Which of 13 crystals of space group F-43m that contain iron has a minimum optical phonon frequency of 136.55 cm⁻¹, within 4.00 cm⁻¹? The minimum optical phonon frequency is calculated with PET-OMat-S in UPET 0.3.1, one candidate at a time.

We begin from earlier calculations, which give the following bulk modulus for the candidates.

```
candidate  bulk modulus (GPa)
GaFe4S8                  57.5
GdMgFe4                  57.8
CrGaFeCo                124.7
FeMo4S8                  87.7
Fe2CoSn                 142.7
YNbFe4                  116.8
MnGa4FeO8               159.1
HfInFeCo                152.9
BeFeNiSi                222.6
Ta4FeS8                  81.6
Fe2CoPb                 115.6
HfTiFe4                 119.2
Mn2FeCo                 172.8
```

For crystals of space group F-43m that contain iron, earlier results show that bulk modulus and minimum optical phonon frequency mostly rise together: a higher bulk modulus usually means a higher minimum optical phonon frequency. The choice follows from this. The first candidate is Mn2FeCo, with a minimum optical phonon frequency of 215.57 cm⁻¹. This is too high, so the next candidate should have a lower bulk modulus: FeMo4S8, with 87.7 GPa. It gives 105.07 cm⁻¹. From a straight line through the two latest results, we expect the target near a bulk modulus of 111.9 GPa. The nearest remaining candidate is Fe2CoPb, with 115.6 GPa, which gives 145.34 cm⁻¹. To summarize the outcome: the wanted crystal should have a bulk modulus between 87.7 GPa and 115.6 GPa, judging by the results and by the rule used throughout. None of the untried candidates lies there, so the search stops without a match. For reference, the closest value is 145.34 cm⁻¹, found for Fe2CoPb.